**Finding the biaxial strain in the (11-20) plane that gives CaIn2 (P6_3/mmc) a chosen density**

Let us ask at what biaxial strain in the (11-20) plane the density of CaIn2 (P6_3/mmc) equals 5.154 g/cm³, allowing a tolerance of 0.020 g/cm³. The answer comes from calculations with PET-OMat-S, made in UPET. Only a discrete set of settings can be examined here, namely 0, +1.5, +3 and +4.5 %.

We begin at +1.5 % and obtain 5.262 g/cm³.

The value so far is too high. Since stretching a crystal usually lowers its density, the next setting lies on the side that corrects this, and it is +3 %. It gives 5.160 g/cm³.

This lies within the tolerance of the target, so the search ends after two runs.